At which strain along [110] under uniaxial stress does the minimum direct gap of YSc2InN4 (I-4m2) come to 0.62 eV, within 0.01 eV? We answer this with PBEsol calculations in VASP. We can only run the calculation at -3, -2, -1 and 0 %.

The first run, at -2 %, gives 0.57 eV. We are below the target but do not yet know which way to go, so we also run at -3 %. That gives 0.52 eV. Drawing a straight line through the last two results puts the target at about -1.0 %. We run at -1 %, the closest setting available, and get 0.62 eV. This is close enough to the target of 0.62 eV, and the search ends after three runs.

To keep things easy to follow, all runs are collected below in the order they were done.

| strain (%) | minimum direct gap (eV) |
|---|---|
| -2 | 0.57 |
| -3 | 0.52 |
| -1 | 0.62 |